Question: at which biaxial strain in the (001) plane does In6As4PN (Pmm2) reach a density of 5.587 g/cm³, to within 0.008 g/cm³? The answer comes from GFN1-xTB calculations run in tblite 0.8.0. The available runs cover -2.4, -1.2, 0, +1.2 and +2.4 %, and nothing in between or beyond.

The search begins at 0 %, with a result of 5.653 g/cm³.

So far the result is too high. We know that stretching a crystal usually lowers its density, so the search moves to +2.4 %. That run gives 5.587 g/cm³. That is within the tolerance, so the search stops here.